# Substitution energy as a selection criterion for palladium-doped crystals

Candidates are drawn from 9 palladium-doped crystals, and for each in turn the substitution energy is calculated with PBEsol in VASP. The aim is a value of 8.300 eV, within 0.200 eV.

For each candidate, the distance to the site's neighbours has already been calculated. The values are as follows.

```
candidate  crystal structure                                                             defect  mean distance to neighbours (Å)
LiTaO3                   R3c                                         Pd-doped, cell of 40 atoms                             2.32
MnNiSb          half-Heusler                                         Pd-doped, cell of 24 atoms                             2.61
CoSi2               fluorite                                         Pd-doped, cell of 24 atoms                             2.44
AlCo2Ni               I4/mmm                                         Pd-doped, cell of 32 atoms                             2.55
Zr2Rh                 I4/mcm                                         Pd-doped, cell of 24 atoms                             2.80
NiPtSi                  Imm2  Pd-doped, +3% biaxial strain in the (110) plane, cell of 24 atoms                             2.65
CrCuS2                   R3m                                         Pd-doped, cell of 28 atoms                             2.37
AuSb2                   Pa-3                                         Pd-doped, cell of 24 atoms                             2.69
TiO2                    Pbcn                                         Pd-doped, cell of 24 atoms                             1.99
```

The choice is guided by earlier results for palladium-doped crystals, in which a larger distance to the site's neighbours is mostly accompanied by a lower substitution energy.

1. The search begins with Pd-doped MnNiSb, which gives 0.008 eV.
2. The result falls short of the target. The next candidate is therefore Pd-doped LiTaO3, whose distance to the site's neighbours is smaller at 2.32 Å, and it yields 5.445 eV.
3. The value lies below the target, so Pd-doped TiO2, whose distance to the site's neighbours of 1.99 Å is smaller, is calculated next, giving 8.383 eV.

This crystal meets the target within the tolerance and is the one sought, found after three runs.